This section looks at the volume per atom of CoCu (NiAs type). We look for the strain along [1-100] under uniaxial stress where it equals 10.81 Å³, within 0.01 Å³. All runs use PBEsol in Quantum ESPRESSO 7.5. Only the following settings are possible for the runs: -0.8, 0, +0.8 and +1.6 %.

The first run is at 0 %. It gives 10.84 Å³. The value so far is too high. We know that stretching a crystal usually gives it more volume. So the next run used -0.8 %. It gave 10.81 Å³. That is close enough to the target of 10.81 Å³. The search stops here.